## Control of lattice parameter c in AlInO3 (C2/m) by pressure

At which pressure does the lattice parameter c of AlInO3 (C2/m) come to 5.8712 Å, within 0.0040 Å? Calculations with SevenNet-l3i5+D3(BJ), performed in SevenNet 0.13.0, are used to answer this. Only the following settings can be evaluated: 0, 2, 4 and 6 GPa.

The search begins at 4 GPa, which gives 5.8966 Å.
At this stage the result is too high. It is known that pressure usually shortens the lattice parameters. The search therefore moves to 6 GPa, where the value is 5.8720 Å.
This satisfies the tolerance, and the search is concluded.